Goal: the pressure at which the mean nearest-neighbour distance of Bi (Pm-3m) reaches 3.23 Å, within 0.01 Å. Calculations use PBE in GPAW 26.7.0. Calculations can be done for 0, 1, 2 and 3 GPa and for no other settings.

Run 1, at 0 GPa: 3.27 Å.

Pressure usually brings the atoms closer together. The value so far is too high. So 2 GPa is tried next. It gives 3.23 Å.

This lies within the tolerance. The search ends.